Finding a suitable mean nearest-neighbour distance among crystals of space group P-4m2

This example searches 14 crystals of space group P-4m2 for a mean nearest-neighbour distance of 2.530 Å, within 0.030 Å. Using GPAW 26.7.0 with PW91, we calculate the candidates one by one. The table below gives the known mean atomic mass of each candidate.

\begin{tabular}{lr}
\hline
candidate & mean atomic mass (u) \\
\hline
Mg2SeS & 40 \\
GaAlN2 & 31 \\
Zr3HfSe8 & 90 \\
In4SbAsP2 & 90 \\
SiGe2Sn & 73 \\
Si2GeC & 35 \\
Al2AsP & 40 \\
Zn2SeS & 60 \\
In2AsN & 80 \\
Mg2SnP2 & 46 \\
In2SbAs & 107 \\
ZnCdTe2 & 108 \\
In2AsP & 84 \\
Si3Ge & 39 \\
\hline
\end{tabular}

For crystals of space group P-4m2, a higher mean atomic mass has mostly gone together with a larger mean nearest-neighbour distance in earlier results. We use this to decide which candidate to try.

The first candidate is GaAlN2, with a mean nearest-neighbour distance of 1.929 Å.

Below the target: a higher mean atomic mass is needed, and In2SbAs, at 107 u, gives 2.737 Å.

This is above the target. A lower mean atomic mass should help. In2AsP has a mean atomic mass of 84 u, and its result is 2.610 Å.

A straight line through the last two results puts the target at a mean atomic mass of about 70 u. Of the remaining candidates, SiGe2Sn comes nearest, with 73 u, and gives 2.515 Å.

Since the result lies within the tolerance of the target, this is the crystal we were searching for.